An elastic constant C11 of 60 GPa, within 2 GPa, is the target of this search among 8 crystals that contain sodium. For each candidate, the elastic constant C11 is obtained from a separate vdW-DF-cx calculation in SIESTA. Below, each candidate is listed with its mean nearest-neighbour distance from earlier calculations.

| candidate | structure | mean nearest-neighbour distance (Å) |
|---|---|---|
| NaLi2P | Heusler | 2.731 |
| NaLi2As | Heusler | 2.806 |
| KNaAl2Te4 | I422 | 2.876 |
| Cs2NaYF6 | Fm-3m | 2.404 |
| NaF | rock salt | 2.356 |
| NaBr | rock salt | 3.000 |
| Na2MgHg | P6_3/mmc | 2.966 |
| Rb2NaYF6 | Fm-3m | 2.377 |

Earlier results for crystals that contain sodium show that those with a larger mean nearest-neighbour distance mostly have a lower elastic constant C11. This is used to guide the choice of candidates. A first calculation is made for NaBr, yielding 47 GPa. A smaller mean nearest-neighbour distance is sought in the next candidate because the last result lies below the target. This leads to NaLi2As, with 2.806 Å, which gives 59 GPa. The target is thereby met within the tolerance, and this crystal is taken as the one looked for.